# Searching tellurium-doped crystals for a specified change in volume per atom

This search looks for a crystal with a change in volume per atom of 2.221 %, within 0.200 %, among 14 tellurium-doped crystals. Each candidate is calculated separately with rev-vdW-DF2 as implemented in VASP.

The candidates and their distance to the site's neighbours, known from earlier calculations, are as follows.

| candidate | crystal structure | defect | mean distance to neighbours (Å) |
|---|---|---|---|
| PbSe | Cmcm | Te-doped, cell of 24 atoms | 3.1846 |
| Hf2Se3S | Pm | Te-doped, cell of 24 atoms | 2.8797 |
| WMoSe3S | P3m1 | Te-doped, cell of 24 atoms | 2.7136 |
| MoSeS | P-3m1 | Te-doped, cell of 36 atoms | 2.7020 |
| TiS3 | P2_1/m | Te-doped, cell of 32 atoms | 2.4024 |
| BiSI | Pnma | Te-doped, cell of 24 atoms | 3.1378 |
| GeSnSe2 | Pmn2_1 | Te-doped, cell of 32 atoms | 2.9671 |
| TaMo3Se8 | P-6m2 | Te-doped, cell of 36 atoms | 2.7196 |
| TaWSeS3 | P3m1 | Te-doped, cell of 36 atoms | 2.7283 |
| Ga3InS4 | P3m1 | Te-doped, cell of 32 atoms | 2.6243 |
| BiSeI | Pnma | Te-doped, cell of 24 atoms | 3.1474 |
| PtSe2 | CdI2 type | Te-doped, cell of 27 atoms | 2.7859 |
| SbSeI | P2_1/c | Te-doped, cell of 36 atoms | 2.9869 |
| SnSe2 | CdI2 type | Te-doped, cell of 27 atoms | 2.9244 |

Among tellurium-doped crystals, a larger distance to the site's neighbours has in earlier results mostly gone with a smaller change in volume per atom, and the choice is made accordingly. The first candidate is Te-doped SbSeI, with a calculated change in volume per atom of −0.640 %. Since the value falls short of the target, the search moves to a smaller distance to the site's neighbours and takes Te-doped TiS3 (2.4024 Å). Its result is 2.162 %. The result agrees with the target of 2.221 % within the tolerance, and this crystal is therefore the one that was sought.